The task is to find the biaxial strain in the (0001) plane at which the volume per atom of Na3LiS4 (P3m1) reaches 19.552 Å³, within 0.060 Å³. This is answered by calculations with LDA in VASP. Only the settings -2, -1, 0, +1 and +2 % are available for the runs.

The search begins at -2 %, where the result is 18.632 Å³. With the value too low, the choice of the next setting follows from physics: stretching a crystal usually gives it more volume. The run at -1 % gives 18.930 Å³.

Drawing a straight line through the last two points puts the target near +1.1 %. The next run is therefore made at +1 %, the nearest available setting, and gives 19.536 Å³. This result is acceptable within the tolerance, which ends the search.